### A worked example: screening gold-doped crystals by change in volume per atom

The task is to pick, from 12 gold-doped crystals, a crystal whose change in volume per atom is 1.6 %, give or take 0.1 %. Each candidate is calculated in turn with PET-OMat-S, using UPET.

Before we begin, it helps to look at the distance to the site's neighbours of each candidate. The values come from earlier calculations and are shown below.

| candidate | crystal structure | defect | mean distance to neighbours (Å) |
|---|---|---|---|
| PdPt3Si2 | C222 | Au-doped, cell of 24 atoms | 2.7514 |
| PtSi | Pnma | Au-doped, cell of 32 atoms | 2.7378 |
| ZnCd2SeS2 | P3m1 | Au-doped, cell of 24 atoms | 2.5859 |
| TiAg | P4/nmm | Au-doped, cell of 32 atoms | 2.9400 |
| MgAlAg2 | Heusler | Au-doped, cell of 32 atoms | 2.7936 |
| ZrPd7As2 | I4/mmm | Au-doped, cell of 30 atoms | 2.8736 |
| SnPb2S3 | P-3m1 | Au-doped, cell of 24 atoms | 2.8805 |
| MnNiHO3 | Cmc2_1 | Au-doped, cell of 24 atoms | 2.1860 |
| ZrO2 | P4_2/nmc | Au-doped, cell of 48 atoms | 2.0004 |
| Cu2ZnSnS4 | I-42m | Au-doped, cell of 40 atoms | 2.5896 |
| MgPbSeS | R3m | Au-doped, cell of 28 atoms | 2.7723 |
| RuB2 | Pmmn | Au-doped, cell of 24 atoms | 2.3055 |

When we choose among the candidates, a pattern from earlier results helps. In gold-doped crystals, those with a larger distance to the site's neighbours mostly have a smaller change in volume per atom.

We begin the search with Au-doped SnPb2S3. The result is 0.1 %.

Too low. So the next pick has a smaller distance to the site's neighbours. Au-doped RuB2, with 2.3055 Å, gives 2.8 %.

A straight line through the last two results puts the target at a distance to the site's neighbours of about 2.5611 Å. Of the candidates left, Au-doped ZnCd2SeS2 comes nearest, with 2.5859 Å, and it gives 0.8 %.

Here the search stops without a result. If we follow the rule that guided it and look at the values gathered so far, the distance to the site's neighbours we are after should be between 2.3055 Å and 2.5859 Å. No untried candidate sits inside those bounds. Of all the crystals we computed in three runs, Au-doped ZnCd2SeS2 came closest, with a value of 0.8 %.